Runs with rev-vdW-DF2 in Quantum ESPRESSO are used to find the biaxial strain in the (0001) plane at which Ge2TeS (R3m) reaches a volume per atom of 23.98 Å³. A deviation of up to 0.02 Å³ is accepted. Calculations are available only at -0.5, 0, +0.5 and +1 %.

At 0 %, the first run gives 23.76 Å³. A result that is too low calls for a change of setting. The change is chosen because stretching a crystal usually gives it more volume. +0.5 % is taken next. It yields 23.86 Å³. A linear estimate from the last two runs puts the target near +1.10 %. The closest setting that can be used is +1 %. The run there gives 23.97 Å³. The tolerance is met. The search took three runs in total.